Out of 10 crystals of space group F-43m, which one has a Fermi velocity of 6.40 ×10⁵ m/s (within 0.20 ×10⁵ m/s)? To find out, we calculated the Fermi velocity for the candidates one after the other, using PBEsol in GPAW. From earlier calculations we already know the mean nearest-neighbour distance for every candidate. These values are shown here:

| candidate | mean nearest-neighbour distance (Å) |
|---|---|
| LiCdAuSn | 2.90 |
| TaAlCuPt | 2.68 |
| MnNiRhSi | 2.51 |
| Li2CdAg | 2.80 |
| Cu2AuBi | 2.84 |
| Li2GaAu | 2.67 |
| LiInAgPd | 2.76 |
| TaW2Mo | 2.75 |
| MnNiPdGe | 2.58 |
| AlCuAgRh | 2.63 |

Earlier results for crystals of space group F-43m show that those with a larger mean nearest-neighbour distance mostly have a higher Fermi velocity. We used this to guide which candidate to try.

The first candidate is Li2GaAu, and its Fermi velocity comes out as 10.39 ×10⁵ m/s. This is too high, so next we tried a crystal with a smaller mean nearest-neighbour distance: MnNiRhSi, whose mean nearest-neighbour distance is 2.51 Å. It gives 3.53 ×10⁵ m/s. Following a straight line through the last two points, the target should be at a mean nearest-neighbour distance of roughly 2.58 Å. MnNiPdGe (2.58 Å) is the closest remaining candidate, and it gives 4.73 ×10⁵ m/s. This is lower than we want, so we went to AlCuAgRh, whose mean nearest-neighbour distance of 2.63 Å is larger. We get 6.85 ×10⁵ m/s. We made four runs in total and did not find the crystal we were after. From what we have seen so far, and following the rule that guided the search, its mean nearest-neighbour distance should be somewhere between 2.58 Å and 2.63 Å. Unfortunately, no candidate we have not tried yet lies between those two values. The best we managed was 6.85 ×10⁵ m/s, for AlCuAgRh.